The task is to find the biaxial strain in the (001) plane at which SiO2 (rutile) has a basal-plane lattice thermal conductivity at 300 K of 60.69 W/(m K), to within 2.00 W/(m K). The calculations use PET-MAD-S 1.6 in UPET. The runs were limited to -2, -1, 0, +1 and +2 %, and any answer has to be chosen from among these settings.

Run one is made at +1 %. It gives 47.80 W/(m K).

This is too low, and with only one run it is not yet clear which way to go. A second run is therefore made at +2 %, giving 38.19 W/(m K).

A straight line through the last two runs reaches the target at about -0.3 %. The nearest available setting is 0 %, which gives 59.38 W/(m K).

This is within the tolerance, so the search ends here.